To see at which biaxial strain in the (0001) plane TiFeO3 (R3c) attains an in-plane stress of 1.29 GPa, within 0.20 GPa, we run a sequence of calculations with MACE-MPA-0 in MACE. We should keep in mind that runs can only be made at the following settings: -1, -0.5, +0.5 and +1 %.

At -1 %, the starting point, the result is -2.10 GPa. The value so far is too low. Since more stretching needs more tensile stress, the next setting should lie on the side this indicates, and so we take +0.5 %, which gives 1.15 GPa. That lies within the tolerance of the target, so the search ends here.